Selecting from crystals that contain zirconium by elastic constant C11

This entry records a search among 11 crystals that contain zirconium for one with an elastic constant C11 of 100 GPa, within 10 GPa. Candidates are calculated one after another with PET-MAD-S 1.6, using UPET 0.3.1. Previously calculated values of the formation energy are as follows for each candidate.

| candidate | formation energy (eV/atom) |
|---|---|
| Zr3C2 (P-3m1) | -0.8802 |
| ZrHf5 (P-6m2) | -0.0025 |
| Zr2Ge2PBr (P4mm) | -0.8882 |
| Zr2Nb2CN (P4mm) | -0.7323 |
| Zr3CN (R-3) | -1.2620 |
| Zr2ZnPd (Heusler) | -0.4063 |
| ZrMoSiC (R3m) | -0.4566 |
| Zr4HgGeC2 (P-6m2) | -0.8378 |
| Zr2VN3 (P-6m2) | -1.3744 |
| ZrHfTi2N4 (I-4m2) | -1.9324 |
| Zr2HfTi2N5 (I4/mmm) | -1.9277 |

In earlier results for crystals that contain zirconium, those with a higher formation energy have mostly had a lower elastic constant C11. This trend, which holds for crystals that contain zirconium, is used to guide the choice.

The first calculation, for Zr2HfTi2N5, gives an elastic constant C11 of 406 GPa. The result exceeds the target, so a crystal with a higher formation energy is needed. Zr2ZnPd, with -0.4063 eV/atom, gives 94 GPa. This is the crystal being sought, so the search ends here.